Among 13 crystals of four elements, we search for one with a band gap of 1.757 eV within 0.100 eV. Candidates are computed one by one using revTPSS in VASP. Prior to these calculations, the geometries were relaxed using PBEsol. The mean atomic mass of each candidate is already known and listed below.

```
candidate   structure  mean atomic mass (u)
NbWMoSi6         Fmm2                 60.13
Li2NbSbO6         R-3                 32.45
MnInNiPd        F-43m                 83.72
MgCd3Cu2O6       P3m1                 48.72
K2NaBiF6       P4/mmm                 42.42
HfTa2WSi4          Pm                104.57
BaSrZr2O6        Pmm2                 50.34
Al2InAsP2        P3m1                 50.94
AlGa2P2N        I-4m2                 40.40
AlGaSbAs          R3m                 73.35
Cs2ScCuCl6      P-3m1                 58.70
MgZn2SeS2        P3m1                 49.69
ZrHfAl2Ni2      P-62m                 73.51
```

Among crystals of four elements, a higher mean atomic mass has mostly gone with a smaller band gap in earlier results. The choice of candidates follows this trend.

The calculation for K2NaBiF6 comes first and returns 3.457 eV. Next is ZrHfAl2Ni2, whose mean atomic mass of 73.51 u is higher. Its result is 0.000 eV. The linear estimate for mean atomic mass is about 57.71 u. Of the remaining candidates, Cs2ScCuCl6 (58.70 u) is nearest and returns 1.812 eV. Matching the target of 1.757 eV, this crystal is the one sought, found after three runs.